At which pressure does the band gap of SiO2 (P3_221) reach 11.09 eV, within 0.02 eV? We answer this with calculations using DD-RSH-CAM in the unnamed plane-wave code. Before these calculations, all structures were relaxed with r2SCAN. Only a fixed set of settings is available. These are 0, 4, 8 and 12 GPa.

The first run is at 0 GPa. It gives 10.93 eV. The first run was made at an extreme setting. Its result was too low. That leaves only the settings on one side. The next choice is 8 GPa, which gives 11.24 eV. The last two runs give a linear estimate of about 4.1 GPa. The nearest available setting is 4 GPa. There we get 11.09 eV. This result matches 11.09 eV within the tolerance. So the search is complete.